We calculate the lattice parameter a of Y3AlN (Pm-3m) with PBEsol in GPAW 26.7.0 at several values of the share of Y replaced by Lu, and stop when it reaches 4.595 Å within 0.005 Å. At present the workflow accepts just the settings 0, 33.3, 66.7, 83.3 and 100 %.

At 0 %, the first calculation yields 4.720 Å. At the outermost setting the first run gives a value that is too high. The remaining candidates all lie on one side, and the next run, with 66.7 %, gives 4.629 Å.

The last step goes the right way but not far enough, so we continue to 83.3 %. It gives 4.605 Å. We keep the direction and extend the step to 100 %. The result is 4.580 Å. No setting meets the tolerance. The neighbouring settings 83.3 % and 100 % bracket 4.595 Å, and 83.3 % comes closest with 4.605 Å. Interpolating linearly between them puts the target at about 90 %.